This entry records a search among 9 crystals of space group P4/mmm for one with a mean nearest-neighbour distance of 2.26 Å, to within 0.02 Å. Candidates are calculated one after another using PBE in GPAW. For all candidates, the mean atomic mass is available in advance. The values are as follows.

<table>
<tr><th>candidate</th><th>mean atomic mass (u)</th></tr>
<tr><td>TiNbAl2Co4</td><td>53.81</td></tr>
<tr><td>Ga2Pt</td><td>111.51</td></tr>
<tr><td>Mg2AgAu</td><td>88.36</td></tr>
<tr><td>La2AlCoO6</td><td>45.97</td></tr>
<tr><td>InPt5P</td><td>160.17</td></tr>
<tr><td>MnFeNi6</td><td>57.87</td></tr>
<tr><td>YInN2</td><td>57.94</td></tr>
<tr><td>Cu2PbPN</td><td>75.85</td></tr>
<tr><td>TiW</td><td>115.85</td></tr>
</table>

Previous results for crystals of space group P4/mmm point to a common tendency, namely that a higher mean atomic mass mostly accompanies a larger mean nearest-neighbour distance. This informs the choice.

1. The search began with TiW. Its mean nearest-neighbour distance came out as 2.68 Å.
2. The result exceeds the target. The next candidate is therefore La2AlCoO6, whose mean atomic mass is lower at 45.97 u. Its result was 2.06 Å.
3. Drawing a straight line through the previous two results pointed to a mean atomic mass of about 68.51 u. Among those left, Cu2PbPN (75.85 u) was closest. Its result was 2.26 Å.

This identifies the crystal in question, and no further candidates were examined.